# Adjusting biaxial strain in the (010) plane to reach a set mean nearest-neighbour distance for SiGe2Sn (Pmm2)

For SiGe2Sn (Pmm2), the biaxial strain in the (010) plane that gives a mean nearest-neighbour distance of 2.4673 Å, within 0.0020 Å, is sought here with PBEsol in GPAW 26.7.0. Calculations can be carried out only at the following settings: -3, -2, -1 and 0 %.

A first run at 0 % yields 2.5027 Å.

So far the result is too high, and stretching a crystal usually moves its atoms apart. This points to -1 % as the next setting, which yields 2.4894 Å.

Drawing a straight line through the last two results points to about -2.7 %. At -3 %, the nearest setting available, the result is 2.4666 Å.

Here the result falls within the tolerance, which concludes the search.